Calculations with CHGNet 0.3.0 in the chgnet package determine the biaxial strain in the (10-10) plane at which the mean nearest-neighbour distance of GaP (R-3m) comes to 2.345 Å, within 0.001 Å. Settings other than -2.4, -1.6, -0.8 and 0 % are not available.

Starting at 0 % gives 2.360 Å. With the value too high and given that stretching a crystal usually moves its atoms apart, the next run uses -1.6 %. It gives 2.345 Å. The result is within the tolerance, so the search stops here, after two runs.